Which of 9 crystals of space group Cm has an effective electron mass of 0.295 mₑ, within 0.020 mₑ? To answer this, the effective electron mass was calculated for one candidate at a time with r2SCAN in GPAW. The band gap of each candidate, known from earlier calculations, is listed in the following table.

| candidate | band gap (eV) |
|---|---|
| NaLiY2Se4 | 1.787 |
| NaLiY2S4 | 2.147 |
| ScTaNbAlO8 | 3.798 |
| Zn3CdTeSe2S | 1.328 |
| GaAl3As4 | 1.491 |
| Sc5AlInN7 | 1.188 |
| Mg2SiSnO6 | 2.948 |
| Cd4Te3Se | 0.918 |
| Cd5PbSe4S2 | 1.095 |

Earlier results for crystals of space group Cm show that those with a larger band gap mostly have a larger effective electron mass. This trend guided the choice of candidates.

1. First in line is NaLiY2S4, yielding 0.508 mₑ.
2. As the value is above the target, GaAl3As4 is chosen next for its smaller band gap of 1.491 eV, and it gives 0.173 mₑ.
3. Joining the last two results by a straight line gives an estimated band gap of about 1.730 eV, and NaLiY2Se4, with 1.787 eV, is the closest candidate left. Its result is 0.468 mₑ.

Based on the results so far and the rule guiding the search, the sought crystal should have a band gap between 1.491 eV and 1.787 eV. None of the untried candidates falls in this interval, so the search ended without a match after three runs. The closest result was that of GaAl3As4, at 0.173 mₑ.